# Search for the strain along [110] under uniaxial stress at which SnC (zinc blende) reaches a given mean nearest-neighbour distance

For SnC (zinc blende), the strain along [110] under uniaxial stress is varied until the mean nearest-neighbour distance comes to 2.1745 Å within 0.0006 Å. Runs use Quantum ESPRESSO 7.5 with PBEsol. Calculations can be run at -1.6, -0.8, 0, +0.8 and +1.6 % and at no other settings.

At 0 %, the first calculation gives 2.1791 Å.

The value is too high, and stretching a crystal usually moves its atoms apart. The next setting is therefore −1.6 %, with a result of 2.1689 Å.

Drawing a straight line through the last two runs puts the target at about −0.72 %. The run at −0.8 %, nearest to it, gives 2.1742 Å.

That is close enough to 2.1745 Å, and no further runs are made.